The question is which biaxial strain in its plane gives ZnHgBr4 (single layer) a film height of 3.108 Å, allowing a deviation of 0.008 Å. I answer it with VASP 6.6.1, at the PBE+D4 level. Calculations can be done at 0, +1.2, +2.4 and +3.6 % and at no other settings.

The first run, at 0 %, gives 3.164 Å. I began at an extreme setting, and the value came out too high. That leaves the settings on a single side, and of these I take +2.4 % next. The result is 3.057 Å. Drawing a straight line through the two latest results, I expect the target at roughly +1.3 %. The nearest setting I can use is +1.2 %. It gives 3.110 Å. With this value inside the tolerance, the search is complete after three runs.